Target: a volume per atom of 12.20 Å³ for Al2Ga3InN6 (P3m1), within 0.02 Å³. The setting varied is biaxial strain in the (0001) plane, and each run is carried out with PBE in VASP 6.6.1. The permitted settings are fixed at 0, +0.75, +1.5 and +2.25 %, and no other values can be requested.

The first run, at 0 %, gives 12.06 Å³. At this point the result is too low. It is known that stretching a crystal usually gives it more volume, so the search moves to +1.5 %, obtaining 12.33 Å³. A straight line through the last two runs reaches the target at about +0.78 %. The nearest available setting is +0.75 %, which gives 12.19 Å³. This lies within the tolerance, so the search ends.